The aim is to find the share of Zn replaced by Mg at which the lattice parameter a of Zn3CdTe4 (Pm) equals 7.38 Å, within a tolerance of 0.01 Å. The calculations use r2SCAN+D3(BJ) in the unnamed code. The set of settings at which calculations were possible is limited to 0, 33.3, 66.7 and 100 %.

The starting point is 100 %, for which the calculation returns 7.45 Å. A value that is too high at an extreme setting leaves only one direction open. Accordingly, 33.3 % was examined next, and it gave 7.33 Å.

A straight line through the last two results reaches the target at about 61 %. The nearest available setting is 66.7 %, which gives 7.38 Å. The target is thus reached within the tolerance, and the search ends here.